### Biaxial strain in the (0001) plane required for a target in-plane stress of Si (R-3)

The biaxial strain in the (0001) plane is sought at which Si (R-3) has an in-plane stress of −2.26 GPa within 0.40 GPa. Each run is an r2SCAN calculation in GPAW. Calculations are available only at -2, -1, +1 and +2 %.

First run: +1 %, with 1.99 GPa.

Because more stretching needs more tensile stress, a value that is too high calls for a move to −1 %. That setting gives −2.17 GPa.

The target −2.26 GPa is met within the tolerance, which ends the search after two runs.